**Setting strain along [11-20] under uniaxial stress so that Si3PbC4 (P3m1) has the wanted volume per atom**

Question: at which strain along [11-20] under uniaxial stress does the volume per atom of Si3PbC4 (P3m1) reach 12.556 Å³, within 0.008 Å³? Answered with GFN1-xTB calculations in tblite. Calculations can be done at -0.75, 0, +0.75 and +1.5 % only.

Run 1 at 0 % yields 12.610 Å³. Current value: too high. It is known that stretching a crystal usually gives it more volume. This points to −0.75 % as the next setting, and it gives 12.555 Å³. That is near enough to 12.556 Å³, so the search ends after two runs. By interpolation, 12.556 Å³ exactly would fall at about −0.736 %.